Calculations in UPET with PET-OMat-S give the elastic constant C11 of one candidate at a time. The search covers 10 crystals that contain gallium. The target is 385.7 GPa, within 10.0 GPa. Below is the formation energy of each candidate, taken from earlier calculations.

| candidate | structure | formation energy (eV/atom) |
|---|---|---|
| AlGaAg | R-3m | 0.0117 |
| GaCu2Ag | F-43m | 0.0252 |
| GaAg | CsCl type | 0.0716 |
| GaIn5N6 | P-6m2 | 0.1271 |
| Ga2Pb | cubic Laves | 0.0506 |
| Ga6CoCu | P-6m2 | -0.0141 |
| Ta4V6GaSi | P-3m1 | -0.2551 |
| YSc2GaN4 | I4/mmm | -1.3384 |
| Sc3GaN4 | R-3m | -1.4715 |
| GaIn2As2P5 | R3m | -0.0079 |

Among crystals that contain gallium, a higher formation energy mostly goes with a lower elastic constant C11. Earlier results show this. We use it to pick the next candidate.

The first candidate is GaAg. Its elastic constant C11 comes out at 37.7 GPa. The value is below the target. Next is Sc3GaN4, with a lower formation energy of -1.4715 eV/atom. It gives 384.4 GPa. That is close enough to 385.7 GPa. The search ends after two runs.